For WSe2 (single layer), we searched for the biaxial strain in its plane yielding a mean nearest-neighbour distance of 2.5683 Å within 0.0010 Å, with each run calculated at the PBE level in GPAW 26.7.0. Runs can be carried out only at -1.2, 0, +1.2 and +2.4 %, with no intermediate settings.

We began at +1.2 %, which yields 2.5643 Å.
It is known that stretching a crystal usually moves its atoms apart. As the value reached so far is too low, the search moves to the side this points to, where +2.4 % gives 2.5705 Å.
The target of 2.5683 Å lies between the results for the neighbouring settings +1.2 % and +2.4 %, but neither result is within the tolerance. The closer of the two is +2.4 %, with 2.5705 Å, and a straight line between the two results reaches the target at about +2.0 %.